# Screening films that contain oxygen by electron affinity

One at a time, 11 films that contain oxygen are calculated with PBE in VASP until one reaches an electron affinity of 1.672 eV, within 0.200 eV. All calculations use structures previously relaxed with PBEsol. The band gap of every candidate is known from earlier calculations:

| candidate | crystal structure | film | band gap (eV) |
|---|---|---|---|
| Mg2ZnO3(001) | I4/mmm | 19.0 Å | 2.189 |
| LiTaO3(11-20) | R3c | 7.7 Å | 3.152 |
| WO3(11-20) | P6/mmm | 8.6 Å | 0.691 |
| ScNbO4(001) | P2/c | 5.1 Å | 2.863 |
| HfGeO4(100) | Cmmm | 13.0 Å | 1.194 |
| Sb2PClO(100) | P4/nmm | 7.8 Å | 0.546 |
| Ag8SO3(111) | – | 11 Å, S at the surface | 0.653 |
| HgSO4(100) | Pmn2_1 | 9.8 Å | 1.509 |
| Mg2P2O7(110) | C2/m | 15.0 Å | 5.017 |
| BeO(110) | P4_2/mnm | 11.4 Å | 5.448 |
| MgGeO3(100) | C2/m | 12.4 Å | 2.970 |

In earlier results for films that contain oxygen, those with a larger band gap mostly have a smaller electron affinity. The choice of candidate follows this trend.

1. The search starts with Mg2ZnO3(001), which gives 2.211 eV.
2. Above the target. Next is ScNbO4(001), whose band gap is larger at 2.863 eV, giving 3.992 eV.
3. Against the rule of thumb, ScNbO4(001) lands further from the target. The band gap alone does not decide the outcome, and the search continues. A larger band gap should lower the result, so Mg2P2O7(110) (5.017 eV) follows and gives 2.315 eV.
4. Since the result lies above the target, BeO(110) comes next, with a larger band gap of 5.448 eV. Its value is 1.692 eV.

This crystal fits the target, and no further candidates are needed.